# Finding the biaxial strain in the (111) plane that gives CdTe (zinc blende) a chosen band gap

We want to find the biaxial strain in the (111) plane at which CdTe (zinc blende) has a band gap of 0.497 eV, give or take 0.007 eV. To do so, we run calculations with PBE in GPAW 26.7.0. The calculations can only be carried out at a fixed set of settings, namely -1, 0, +1 and +2 %.

A first calculation at 0 % yields 0.583 eV. That is too high, and a single run does not show which way to move, so a second run is made at +2 %. It gives 0.439 eV. Following a straight line through the latest two runs leads to roughly +1.2 %. At +1 %, the closest setting, the value is 0.500 eV. The target of 0.497 eV has now been reached closely enough, and the search finishes after three runs.